Which of 10 films with (10-10) faces had an ionisation energy of 5.657 eV, within 0.060 eV? To find out, we calculated the ionisation energy of one candidate at a time, using PBE in ABINIT.

We began by looking up the band gap of each candidate, which earlier calculations had already provided. These values are collected here.

| candidate | crystal structure | film | band gap (eV) |
|---|---|---|---|
| Al5GaN6(10-10) | P31m | 9.4 Å | 2.760 |
| Sc2InN3(10-10) | P-3m1 | 8.5 Å | 0.288 |
| K3I2Br(10-10) | P-3m1 | 8.6 Å | 3.186 |
| BN(10-10) | wurtzite | 8.9 Å | 3.772 |
| Hg2SeS(10-10) | P6_3mc | 3.8 Å | 0.533 |
| SiC(10-10) | wurtzite | 5.4 Å, H-capped | 3.445 |
| ZrSiC2(10-10) | P6_3mc | 5.9 Å | 0.819 |
| GaN(10-10) | wurtzite | 5.6 Å | 1.788 |
| AlN(10-10) | wurtzite | 5.4 Å | 2.492 |
| MgTe(10-10) | wurtzite | 4.0 Å | 2.854 |

Among films with (10-10) faces, a larger band gap had mostly gone together with a higher ionisation energy in earlier results. This pattern helped us decide which candidate to try. The search started with BN(10-10). The calculation gave 6.355 eV. We were above the target. Following the rule of thumb, we tried Al5GaN6(10-10), whose band gap of 2.760 eV is smaller. The result was 5.837 eV. We drew a straight line through the last two results. It reached the target at a band gap of about 2.408 eV, so we took AlN(10-10), the closest remaining candidate at 2.492 eV. It gave 5.670 eV. That was close enough: AlN(10-10) gave 5.670 eV. We needed three runs to find it.